Worked example: the biaxial strain in the (100) plane at which Al3Ga4As7 (Cm) reaches a given density

We wish to know the biaxial strain in the (100) plane at which the density of Al3Ga4As7 (Cm) comes to 4.641 g/cm³, give or take 0.010 g/cm³. Calculations with GFN1-xTB, carried out in tblite, will settle the question. Runs are available at -2.4, -1.2, 0, +1.2 and +2.4 % only, so the answer must be sought among these settings.

Starting at 0 %, the result is 4.565 g/cm³.

As the current value is too low and stretching a crystal usually lowers its density, the search moves to -2.4 %. This gives 4.706 g/cm³.

Drawing a straight line through the two most recent results, we expect the target near -1.3 %. We therefore run at -1.2 %, the closest setting to hand, and obtain 4.635 g/cm³.

This meets the target of 4.641 g/cm³ within the tolerance, and the search ends after three runs.

Below, the runs just described are set out in the order in which they were carried out.

```
strain (%),density (g/cm³)
0,4.565
-2.4,4.706
-1.2,4.635
```